Adjusting the density of Fe2Co3Ni3 (Pmmm) by varying the strain along [100] under uniaxial stress

This section shows how the strain along [100] under uniaxial stress needed for a density of 8.736 g/cm³ in Fe2Co3Ni3 (Pmmm) can be found by calculation. We accept a deviation of 0.004 g/cm³ and use PBE in VASP. Only the settings -2.4, -1.2, 0, +1.2 and +2.4 % are available for the calculations.

Our starting point is 0 %, which gives 8.717 g/cm³. The current value is too low. From physics we expect the following: stretching a crystal usually lowers its density. Following this, we continue with -1.2 % and obtain 8.736 g/cm³. This is within the tolerance of the target, so the search ends here after two runs.